**Pressure as a control on the volume per atom of TiAl3 (I4/mmm)**

Calculations with PET-OMAD-S in UPET are used to determine the pressure at which TiAl3 (I4/mmm) has a volume per atom of 14.81 Å³, to within 0.04 Å³. No settings other than 0, 1.5, 3, 4.5 and 6 GPa were considered in the runs.

The first run, at 3 GPa, gives 15.17 Å³. The current value is too high, and the physics offers a clear guide here: pressure lowers the volume per atom. Following this, the search turns to 6 GPa, where the value is 14.79 Å³. This meets the target of 14.81 Å³ within the tolerance, which concludes the search after two runs. Between the calculated points, exactly 14.81 Å³ corresponds to roughly 5.84 GPa.